## Search among crystals of space group R-3m for a wanted density

The task was to find which of 11 crystals of space group R-3m had a density of 9.90 g/cm³, within 0.20 g/cm³. The density was calculated with HSE06 in VASP for one candidate at a time. For all candidates, the mean atomic mass was available in advance, as listed in the following table.

```
candidate  mean atomic mass (u)
AlCuO2                       31
Li4NF                        10
MgZrN2                       36
ScAuSe2                     100
MgHfN2                       58
ZnSnN2                       53
HgCN2                        60
AlAgO2                       42
YCuS2                        54
Li4BrN                       20
AuIrS2                      113
```

We used a trend seen in earlier results for crystals of space group R-3m: a higher mean atomic mass mostly went with a higher density. The first candidate was MgHfN2, whose density came out at 8.65 g/cm³. Since the value was too low, the next candidate had a higher mean atomic mass. This was HgCN2, with a mean atomic mass of 60 u, and it gave 7.03 g/cm³. HgCN2 did not follow the rule of thumb, and its result ended further from the target. The mean atomic mass therefore did not fully decide the outcome, and we carried on. Since the value was too low, the next candidate had a higher mean atomic mass. This was ScAuSe2, with a mean atomic mass of 100 u, and it gave 6.28 g/cm³. With ScAuSe2, the result moved away from the target although the rule of thumb suggested otherwise, so the mean atomic mass was not the only factor at work. The search continued. Because the last result was too low, AuIrS2, with a higher mean atomic mass of 113 u, was calculated next and gave 9.78 g/cm³. This crystal met the requirement, and no further candidates were checked.